Calculations with PBE in the unnamed plane-wave code are used to find the biaxial strain in the (001) plane for which RbZn4As3 (P4/mmm) attains a minimum optical phonon frequency of 17.04 cm⁻¹, to within 0.70 cm⁻¹. The settings considered here are restricted to -0.75, 0, +0.75 and +1.5 %.

The first run, at 0 %, yields 24.03 cm⁻¹. The result exceeds the target. A second run, at −0.75 %, is needed to establish the direction, and it gives 17.26 cm⁻¹. With this value, the target of 17.04 cm⁻¹ is met within the tolerance, so the search was ended after two runs.